A survey of crystals of space group Cmmm for a prescribed longitudinal speed of sound

The aim here is to identify, among 13 crystals of space group Cmmm, a crystal whose longitudinal speed of sound equals 8.73 km/s within 0.20 km/s. Candidates are calculated one after another with PET-OMat-S in UPET. For each candidate, the mean atomic mass is already available and is listed below.

```
candidate    mean atomic mass (u)
NiPtRu2                     114.0
AlIn3Pt2                    126.9
Ce2GaSb4As                  114.0
TaRuO4                       57.7
Ta3VO8                       60.1
Al6CuPt3Rh2                  84.7
Ta3ZnGa                     135.6
Al3PtRu2                     79.7
Ti8CN3                       36.4
MgTa2O6                      53.6
NbW5                        168.7
ZrV3N4                       37.5
GdCoNi4                      75.2
```

For crystals of space group Cmmm, earlier results suggest that a higher mean atomic mass usually accompanies a lower longitudinal speed of sound, and the candidates are chosen with this in mind. For Ta3ZnGa, the first candidate, the calculation yields 4.75 km/s. The result lies below the target. A candidate with a lower mean atomic mass is therefore selected, namely Ti8CN3, at 36.4 u, and its calculation yields 8.61 km/s. The result matches the target of 8.73 km/s, so this crystal is the one sought.